The task is to find, among 14 crystals that contain aluminium, a crystal with a band gap of 1.25 eV within 0.10 eV. We use optB88-vdW in SIESTA and treat the candidates one by one. The geometries rest on PBEsol, with which we relax each crystal before the calculations reported here. Each candidate comes with a known mean atomic mass, listed here.

```
candidate            mean atomic mass (u)
Al6InAs2P5 (Imm2)                    41.5
Al2NiRh (P4/mmm)                     53.9
AlIn2As3 (I-4m2)                     80.2
AlGa2In3AsN5 (P3m1)                  54.7
AlOs3 (Fm-3m)                       149.4
AlGa3O6 (R3)                         33.2
Al3Ga2InN6 (P3m1)                    34.9
YScAlN3 (I4mm)                       33.8
AlP (zinc blende)                    29.0
AlInO2 (R-3m)                        43.4
Al3As2P (Cc)                         43.6
Nb3Al (Pm-3n)                        76.4
Al3GaO6 (R3)                         24.7
AlPd (CsCl type)                     66.7
```

The choice of the next candidate follows a trend seen in earlier results for crystals that contain aluminium: a higher mean atomic mass mostly comes with a smaller band gap.

The search starts with AlP. Its band gap is 1.62 eV. We are above the target and move to Al3Ga2InN6, whose mean atomic mass of 34.9 u is higher. This gives 1.16 eV. After two runs, Al3Ga2InN6 yields 1.16 eV and so meets the target.